# The volume per atom of Al3Ga2InAs6 (Cm) as a function of share of As replaced by P

In this example, runs with PBEsol in VASP are made at different settings of share of As replaced by P until the volume per atom of Al3Ga2InAs6 (Cm) lies within 0.3 Å³ of 22.6 Å³. Runs can be carried out at 0, 16.7, 66.7, 83.3 and 100 %, and at no other setting.

Starting at 16.7 %, the calculation gives 23.2 Å³. The value is too high. To learn which way it moves, a second run is made at 83.3 %, and the result is 21.5 Å³. The results at 16.7 % and 83.3 % bracket the target. A run at 66.7 %, between them, gives 21.9 Å³. Neither 16.7 % nor 66.7 % gives a result within the tolerance, although these neighbouring settings bracket the target of 22.6 Å³. Of the two, 16.7 % is closer, with 23.2 Å³. Interpolating linearly between them gives about 40 % for the target.